The question is which of 13 crystals of two elements has a maximum zone-centre phonon frequency without LO shift of 272 cm⁻¹, within 20 cm⁻¹. The maximum zone-centre phonon frequency without LO shift is calculated with SevenNet-l3i5 in SevenNet 0.13.0, one candidate at a time.

The volume per atom of each candidate is known from earlier calculations and is listed in the following table.

```json
[
  {"candidate": "Fe4Co3", "structure": "R3", "volume per atom (Å³)": 11.6},
  {"candidate": "CdO", "structure": "rock salt", "volume per atom (Å³)": 13.7},
  {"candidate": "HgSe", "structure": "P3_221", "volume per atom (Å³)": 29.0},
  {"candidate": "ZrHf", "structure": "R-3m", "volume per atom (Å³)": 23.0},
  {"candidate": "MgRh", "structure": "CsCl type", "volume per atom (Å³)": 15.3},
  {"candidate": "InSb", "structure": "zinc blende", "volume per atom (Å³)": 36.7},
  {"candidate": "ThN", "structure": "rock salt", "volume per atom (Å³)": 17.3},
  {"candidate": "GaRu3", "structure": "P6_3/mmc", "volume per atom (Å³)": 14.1},
  {"candidate": "ZrO2", "structure": "fluorite", "volume per atom (Å³)": 11.4},
  {"candidate": "AuMo", "structure": "CsCl type", "volume per atom (Å³)": 17.2},
  {"candidate": "NaO", "structure": "Immm", "volume per atom (Å³)": 13.8},
  {"candidate": "FePd3", "structure": "Cu3Au type", "volume per atom (Å³)": 14.8},
  {"candidate": "NiPd", "structure": "CsCl type", "volume per atom (Å³)": 13.4}
]
```

Among crystals of two elements, a larger volume per atom has in earlier results mostly gone with a lower maximum zone-centre phonon frequency without LO shift, which served as a guide in choosing the next candidate.

The initial candidate, NiPd, has a calculated maximum zone-centre phonon frequency without LO shift of 224 cm⁻¹. This is too low, so a crystal with a smaller volume per atom is taken next: ZrO2, with a volume per atom of 11.4 Å³. It gives 547 cm⁻¹. Too high a value calls for a larger volume per atom, so Fe4Co3, with 11.6 Å³, follows and gives 264 cm⁻¹. Its result meets the target of 272 cm⁻¹ within the tolerance, which identifies it as the crystal sought.